At which biaxial strain in the (001) plane does the minimum direct gap of CsSnI2Br (P4/mmm) come to 0.57 eV, within 0.01 eV? We determine this with rev-vdW-DF2 in CP2K. The available settings are -1.5, -0.75, 0, +0.75 and +1.5 %, and no others.

The first run, at 0 %, gives 0.49 eV. The value is too low. With only one run we cannot tell the direction, so we try +0.75 % as well and obtain 0.53 eV.

Drawing a straight line through the last two results, we expect the target at about +1.50 %. The nearest setting, +1.5 %, yields 0.57 eV. With this value inside the tolerance, no further run is needed.